### Finding a crystal with a given maximum zone-centre phonon frequency without LO shift among crystals that contain cadmium

We had 11 crystals that contain cadmium and wanted one with a maximum zone-centre phonon frequency without LO shift of 239.9 cm⁻¹, give or take 20.0 cm⁻¹. Each candidate took its own SevenNet-l3i5 calculation in SevenNet, one after the other.

We already had the mean atomic mass for each candidate, as the table below shows.

```
candidate	mean atomic mass (u)
Al4CdSnO8 (F-43m)	33.4
Zn5Cd3S8 (P3m1)	57.5
CdAg2SnS4 (Ama2)	71.9
Zn3CdO4 (Cm)	46.6
MgCdF4 (Cmmm)	35.5
CdSnO3 (R32)	55.8
CdFe2Ru (Heusler)	81.3
Cd5Te2SeS2 (R3m)	96.0
CdCu2SnO4 (P-3m1)	52.8
MgCdPb2As4 (I-4)	106.4
ZnAl4CdO8 (F-43m)	29.6
```

Among crystals that contain cadmium, earlier results showed a higher mean atomic mass mostly going with a lower maximum zone-centre phonon frequency without LO shift, and that guided which candidate we picked.

We started with ZnAl4CdO8, which gave 806.7 cm⁻¹.

Since the result was above the target, we moved to a higher mean atomic mass and took Cd5Te2SeS2 (96.0 u), which gave 252.7 cm⁻¹.

So this was the crystal we had been looking for.